The task was to find the pressure at which the Young's modulus of ZnCu (CsCl type) reached 112.7 GPa, within 1.0 GPa. This was answered with calculations using PBEsol in VASP. Calculations were possible only at 0, 2.5, 5 and 10 GPa, so the search was restricted to these settings.

We started at 0 GPa, which gave 107.3 GPa. The first result, obtained at the end of the available range, was too low. Only one direction was left to search, and 2.5 GPa was tried next. It gave 113.3 GPa. That result was close enough to 112.7 GPa, so the search stopped after two runs.